The task is to find the share of Cl replaced by Br at which Y2PCl3 (P4/mmm) has a lattice parameter a of 5.720 Å, within 0.006 Å. The calculations use MACE-MPA-0 in MACE 0.3.16. Runs are possible only at 0, 33.3, 66.7 and 100 %.

The search starts at 66.7 %. The result is 5.611 Å. The value is too low. A single run gives no direction, so the next try is at 0 %. The result is 5.587 Å.

This moved the result away from the target. The next run goes the other way, to 100 %, and gives 5.716 Å. The result is close enough to the target. No further runs are needed.

The following table gives all runs in sequence.

```
share replaced (%)  a (Å)
66.7                5.611
0                   5.587
100                 5.716
```